Tuning the static permittivity of Si2N2O (Cmc2_1) by share of Si replaced by Ge

For Si2N2O (Cmc2_1), we want the share of Si replaced by Ge at which its static permittivity equals 6.97 within 0.07. Runs with r2SCAN in the unnamed plane-wave code settle this. Only the settings 0, 25, 50, 75 and 100 % were available for the calculations.

Our first run is at 0 %, and it comes out at 5.94. Our first run used the outermost setting there is, and the value it gave is too low. That leaves just one side to explore, so we move on to 50 %, which yields 6.46. Drawing a straight line through the last two results, we expect the target at about 99 %. The nearest setting we can use is 100 %. It gives 7.10. The target lies between the results at 50 % and 100 %, so we try 75 %, which lies between them. It gives 6.77. Neither 75 % nor 100 % brings the result within the tolerance, although the target of 6.97 lies between the two, and no setting sits between them. The best we can do is 100 %, which gives 7.10. Drawing a straight line between the two results, the target would be reached at about 90 %.